## Search over biaxial strain in the (010) plane for a target mean nearest-neighbour distance in Al2Ga2AsN3 (Cm)

We have been determining, by calculation with LDA in VASP, which biaxial strain in the (010) plane gives Al2Ga2AsN3 (Cm) a mean nearest-neighbour distance of 2.005 Å to within 0.001 Å. The set of settings we were able to run comprises 0, +1, +2 and +3 % and nothing else.

We began at 0 % and obtained 1.994 Å. Since stretching a crystal usually moves its atoms apart, and the value found so far was too low, the search shifted to +2 %, where the result was 2.002 Å. A linear estimate from the latest two points places the target at roughly +2.8 %, and the run at the nearest setting, +3 %, returned 2.005 Å. Since this is within the tolerance, the search was complete.